For SnC (zinc blende), the task is to tune the thickness of a hydrogen-capped film with (110) faces until the electron affinity is 2.09 eV, within 0.01 eV. Each setting is calculated with HSE06@PBE in GPAW. We did not relax the structures with the same method. They had been relaxed with PBEsol before these calculations. The setup allows runs at 3.6, 5.3, 7.1 and 8.9 Å only, and nothing in between.

The search begins at 7.1 Å, with a result of 2.12 eV.

That is too high, and one run does not tell us which way to go, so we made a second run at 5.3 Å. It gives 2.09 eV. This is within the tolerance. The search ends at 5.3 Å, with 2.09 eV, after two runs in total.